Which of the crystals that contain silicon has the wanted minimum direct gap

There are 8 crystals that contain silicon to choose from. We want one whose minimum direct gap is 4.0 eV, to within 0.2 eV. The minimum direct gap is calculated for each candidate in turn, with SIESTA at the vdW-DF level.

Earlier calculations cover the formation energy of each candidate. The values are collected in this table.

| candidate | structure | formation energy (eV/atom) |
|---|---|---|
| SiGeO4 | C2 | -2.25 |
| SiGe | wurtzite | 0.07 |
| ZnSiN2 | R3m | -0.63 |
| ZrSiO4 | I4_1/amd | -3.22 |
| MgSi2GeN4 | I-4 | -0.75 |
| SnSiO4 | C2 | -2.10 |
| SiO2 | P3_221 | -2.72 |
| SiO2 | I4_1/amd | -2.51 |

The choice is guided by earlier results for crystals that contain silicon. They show that a higher formation energy mostly comes with a smaller minimum direct gap.

For SiO2 (P3_221), the first candidate, we get 6.0 eV. Above target. The next choice is SnSiO4, with a higher formation energy of -2.10 eV/atom. Its result is 2.4 eV. The result is below the target. The next candidate should have a lower formation energy. We take SiO2 (I4_1/amd), whose formation energy is -2.51 eV/atom, and get 6.1 eV. From a linear estimate, the target sits at a formation energy of about -2.28 eV/atom. SiGeO4 (-2.25 eV/atom) is the closest candidate left. We get 4.0 eV. This is the crystal the search was after. It took four runs to find it.